Of 13 crystals of space group Cm that contain phosphorus, which reaches a shear modulus of 17 GPa (tolerance 2 GPa)? Each candidate is calculated in turn with MACE-MPA-0 in MACE.

Earlier calculations give the following formation energy for the candidates.

```
candidate     formation energy (eV/atom)
Al4Ga4As5PN2                      -0.431
Al3Ga3PN5                         -0.768
Ga7InAs3P5                        -0.374
Co3Ni3As4P2                       -0.346
Ga3SbAsP                          -0.296
In6Sb3As2P                        -0.012
AlGa2In3P6                        -0.341
Al2Ga3AsP4                        -0.493
TaCrWAsP2                         -0.391
Al3AsPN                           -0.613
In4Sb2AsP                         -0.144
Al3GaIn2P6                        -0.446
Ta3NbAs6P2                        -0.510
```

For crystals of space group Cm that contain phosphorus, formation energy and shear modulus have mostly moved in opposite directions in earlier results: a higher formation energy, a lower shear modulus. Candidates are picked accordingly.

First candidate: Ga7InAs3P5, with a shear modulus of 40 GPa.

Since the value is above the target, In4Sb2AsP follows, with its higher formation energy of -0.144 eV/atom. It gives 18 GPa.

The target was 17 GPa, and this crystal meets it. Search stopped after two runs.